Calculations with MACE at the MACE-MPA-0 level were used to find the biaxial strain in the (001) plane for which the mean nearest-neighbour distance of FeCo2Ni (Cmmm) lies within 0.002 Å of 2.489 Å. I could run the calculations only at the following settings: -1.5, -1, -0.5 and 0 %.

At 0 %, the first calculation yielded 2.498 Å.

It is known that stretching a crystal usually moves its atoms apart. Because the current value was too high, this pointed to −0.5 % as the next setting, and the run there gave 2.490 Å.

Since this value lies within the tolerance, no further runs were needed, and the search took two runs in total.